Which biaxial strain in the (0001) plane gives TiMoN2 (P6_3/mmc) a strain normal to the plane of -1.175 %, within 0.100 %? Runs with MACE-MPA-0 in MACE settle it. The available settings are -2, -1, +1 and +2 %, and no others.

At +1 %, the first result is -0.618 %.

The value so far is too high. Since a crystal that is stretched in a plane usually gets thinner across it, the next setting is +2 %, which gives -1.216 %.

The result is close enough to -1.175 %, and the search ends here.